Among 11 crystals of four elements, the search looks for one with a formation energy of -0.759 eV/atom (within 0.100 eV/atom). Each candidate is calculated separately with r2SCAN+rVV10 in the unnamed plane-wave code.

The table below lists the mean nearest-neighbour distance of each candidate, taken from earlier calculations.

```
candidate,structure,mean nearest-neighbour distance (Å)
TiZn4SiO8,F-43m,1.8342
ScNbPb2F6,Amm2,2.2737
Ti2VSe2S4,P3m1,2.4270
Zn5TeSe3S,Imm2,2.4380
Ba3BPO3,P6_3/mmc,2.1384
CaMgSi2O6,C2/c,1.7272
HfNbPb2O6,P4/mmm,2.2007
AlGaBi2O6,R3,1.9789
Ti2VCN2,P3m1,2.0817
CaHfAl2O6,R32,1.9258
Zr3Si4Ge4C3,R3m,2.1905
```

Within crystals of four elements, previous results show a link between the two properties: a larger mean nearest-neighbour distance mostly means a higher formation energy. The next candidate is chosen with this in mind.

The search begins with Ti2VCN2, which gives -1.514 eV/atom. The last result is too low, so a crystal with a larger mean nearest-neighbour distance is next: ScNbPb2F6, whose mean nearest-neighbour distance is 2.2737 Å. It gives -2.589 eV/atom. The result for ScNbPb2F6 moved away from the target, against the rule of thumb. So the mean nearest-neighbour distance is not all that counts, and the search continues. To bring the result up, the search picks a crystal with a larger mean nearest-neighbour distance: Zn5TeSe3S (2.4380 Å). It gives -0.781 eV/atom. This crystal meets the target of -0.759 eV/atom, which ends the search.